We ask at which number of layers the minimum direct gap of SnS2 (P6_3mc) reaches 1.70 eV, within 0.02 eV. We answer this with PBE+D3 calculations in PySCF. Before computing these properties, we relaxed each structure with PBE+D3(BJ). Calculations are available only at 1, 2, 3 and 4 layers.

At 4 layers, the first calculation yields 1.56 eV. At the edge of the available range, the first setting gives a value below the target. The search is thus restricted to one side. Setting 3 layers is tried next and yields 1.61 eV. The last step went the right way but not far enough. We continue to 2 layers. It gives 1.70 eV. With this result inside the tolerance, the search stops.